The goal: among 13 crystals of four elements, find a formation energy of -2.5149 eV/atom. Within 0.1000 eV/atom is fine. The formation energy comes from PBEsol, run in Quantum ESPRESSO 7.5, candidate by candidate.

Each candidate has a known mean nearest-neighbour distance from earlier calculations. They are listed below.

| candidate | structure | mean nearest-neighbour distance (Å) |
|---|---|---|
| AlGaCu2O4 | P312 | 1.87 |
| TiMo2CN2 | P-3m1 | 2.12 |
| YAl2InO6 | P-3m1 | 1.93 |
| Sc2Al2GaSb5 | Imm2 | 2.69 |
| La2ScGaO6 | P4/mmm | 2.11 |
| Ca4SbAsSe | P3m1 | 2.92 |
| La6TiVO12 | P-62m | 2.10 |
| Hg2GePbO6 | R-3 | 2.01 |
| TiSi2SnO8 | I-4m2 | 1.70 |
| TaSi2Ge2C | Imm2 | 2.17 |
| Mg3Zn2HgO6 | C2 | 1.99 |
| Mg2ZrTiO6 | P4/mmm | 2.10 |
| TiAlCoPt | P4mm | 2.57 |

In crystals of four elements, earlier results link the two. A larger mean nearest-neighbour distance mostly means a higher formation energy. We let that steer the choice.

1. First candidate: TiAlCoPt. Result: -0.6926 eV/atom.
2. That's above the target. We go for a smaller mean nearest-neighbour distance: Mg3Zn2HgO6, with 1.99 Å. Result: -1.8497 eV/atom.
3. The value is too high, so we move to a smaller mean nearest-neighbour distance. We take AlGaCu2O4 (1.87 Å) and get -1.7451 eV/atom.
4. With AlGaCu2O4 we drifted away from the target. So there's more to it than the mean nearest-neighbour distance. Let's continue. Since the value is above the target, TiSi2SnO8 is chosen for its smaller mean nearest-neighbour distance of 1.70 Å. Its result is -2.5309 eV/atom.

This crystal fits. The search ends here.